### Target elastic constant C33 within crystals that contain magnesium

The task is to find, among 10 crystals that contain magnesium, one whose elastic constant C33 is 157.20 GPa within 7.00 GPa. Calculations use SevenNet-0 in SevenNet 0.13.0, one crystal at a time. For each candidate, the formation energy from earlier calculations is as follows.

| candidate | formation energy (eV/atom) |
|---|---|
| Mg6InSn (P4/mmm) | -0.094 |
| MgCdCu2O4 (P3m1) | -1.102 |
| Mg4SiGeO8 (P3m1) | -2.551 |
| MgRuBiP (R3m) | -0.148 |
| MgGaCd (I-4m2) | 0.071 |
| MgZn2CdS4 (P3m1) | -0.895 |
| MgPbSe2 (R-3m) | -0.877 |
| Mg4SiGeO8 (I-4) | -2.569 |
| Mg2Zn3Cd2O7 (R3m) | -1.644 |
| Mg2HfSnO6 (R3) | -2.663 |

Among crystals that contain magnesium, a higher formation energy has mostly gone with a lower elastic constant C33 in earlier results, and the choice follows this.

The search starts with MgZn2CdS4, which gives 101.60 GPa. Too low, so next is Mg2Zn3Cd2O7, with its lower formation energy (-1.644 eV/atom). It comes out at 206.91 GPa. A straight line through the last two results puts the target at a formation energy of about -1.290 eV/atom. Of those left, MgCdCu2O4 comes nearest (-1.102 eV/atom) and gives 162.49 GPa. This is the crystal the search was for, and no further candidate is checked.